### Arsenic-doped crystals: screening for a target substitution energy

Among 17 arsenic-doped crystals, a crystal with a substitution energy of 1.81 eV is sought, within a tolerance of 0.09 eV. Each candidate is calculated in turn, with PET-OMat-S in UPET 0.3.1. The candidates and their change in volume per atom, as obtained in earlier calculations, are as follows.

<table>
<tr><th>candidate</th><th>crystal structure</th><th>defect</th><th>change in volume (%)</th></tr>
<tr><td>CdHgS2</td><td>P3m1</td><td>As-doped, cell of 36 atoms</td><td>0.864</td></tr>
<tr><td>NbCu3Se4</td><td>P-43m</td><td>As-doped, cell of 32 atoms</td><td>-0.067</td></tr>
<tr><td>ZrRuP</td><td>P-62m</td><td>As-doped, cell of 27 atoms</td><td>0.929</td></tr>
<tr><td>TiPt6Si2</td><td>P-6</td><td>As-doped, cell of 27 atoms</td><td>1.162</td></tr>
<tr><td>PdPtSi</td><td>half-Heusler</td><td>As-doped, cell of 24 atoms</td><td>1.499</td></tr>
<tr><td>SiGe5Sn2</td><td>P3m1</td><td>As-doped, cell of 32 atoms</td><td>-0.948</td></tr>
<tr><td>Si4Ge2SnC3</td><td>R3m</td><td>As-doped, cell of 30 atoms</td><td>0.306</td></tr>
<tr><td>GeSb2Te4</td><td>R-3m</td><td>As-doped, cell of 28 atoms</td><td>-1.145</td></tr>
<tr><td>Si4PbC5</td><td>P3m1</td><td>As-doped, cell of 30 atoms</td><td>5.324</td></tr>
<tr><td>Y2AlSi2</td><td>Immm</td><td>As-doped, cell of 35 atoms</td><td>0.278</td></tr>
<tr><td>Pd8PI</td><td>P-4</td><td>As-doped, cell of 40 atoms</td><td>0.674</td></tr>
<tr><td>NiWP</td><td>P-62m</td><td>As-doped, cell of 27 atoms</td><td>1.182</td></tr>
<tr><td>LiFeP</td><td>P4/nmm</td><td>As-doped, cell of 24 atoms</td><td>1.250</td></tr>
<tr><td>TaSiC2</td><td>P3m1</td><td>As-doped, cell of 36 atoms</td><td>2.759</td></tr>
<tr><td>Al2CuS2O2</td><td>Imma</td><td>As-doped, cell of 28 atoms</td><td>1.631</td></tr>
<tr><td>NaLuS2</td><td>R-3m</td><td>As-doped, cell of 28 atoms</td><td>1.401</td></tr>
<tr><td>LiPSe2</td><td>Cc</td><td>As-doped, +2.4% biaxial strain in the (100) plane, cell of 32 atoms</td><td>-0.037</td></tr>
</table>

Among arsenic-doped crystals, a larger change in volume per atom has in earlier results mostly gone with a higher substitution energy, and the selection is made accordingly.

The first calculation, for As-doped SiGe5Sn2, yielded 0.02 eV. The value lies below the target. The next calculation was for As-doped Al2CuS2O2, which has a larger change in volume per atom (1.631 %), and the result was 1.78 eV. The result matches the target of 1.81 eV, so this is the crystal that was looked for. The search took two runs.